Target minimum direct gap in crystals of three elements

Using r2SCAN in GPAW 26.7.0, the minimum direct gap is calculated for candidates from 12 crystals of three elements in turn until one lies within 0.1 eV of 1.6 eV. Before the present calculations, each structure was relaxed with PBE. The following table gives the known mean atomic mass of each candidate.

<table>
<tr><th>candidate</th><th>mean atomic mass (u)</th></tr>
<tr><td>YScO3 (P3m1)</td><td>36</td></tr>
<tr><td>ZnPbSe2 (P3m1)</td><td>108</td></tr>
<tr><td>AgBiSe2 (R-3m)</td><td>119</td></tr>
<tr><td>Al4Sb3As (P-4m2)</td><td>69</td></tr>
<tr><td>ZnSO4 (F-43m)</td><td>27</td></tr>
<tr><td>Zn4TeSe3 (Cm)</td><td>78</td></tr>
<tr><td>AlGaO3 (R-3)</td><td>29</td></tr>
<tr><td>Cs4SnS4 (P-43m)</td><td>87</td></tr>
<tr><td>Mg4Te3Se (P-43m)</td><td>70</td></tr>
<tr><td>LiTaO3 (C2/c)</td><td>47</td></tr>
<tr><td>Y2TeO2 (I4/mmm)</td><td>67</td></tr>
<tr><td>Y2ZnSe4 (spinel)</td><td>80</td></tr>
</table>

The candidates are crystals of three elements. For such crystals of three elements, earlier results link a higher mean atomic mass with a smaller minimum direct gap in most cases. The choice relies on this link.

1. YScO3 is calculated first and gives 4.4 eV.
2. Since the value is above the target, a crystal with a higher mean atomic mass is chosen next. This is Cs4SnS4 (87 u), which gives 2.6 eV.
3. On a linear estimate, the target corresponds to a mean atomic mass of about 115 u. Among the candidates not yet tried, AgBiSe2 is closest with 119 u. Its result is 1.1 eV.
4. Joining the two most recent results by a straight line indicates a mean atomic mass of about 108 u. Among those left, ZnPbSe2 (108 u) lies nearest and gives 1.6 eV.

The result matches the target of 1.6 eV within the tolerance, so this crystal is the one sought.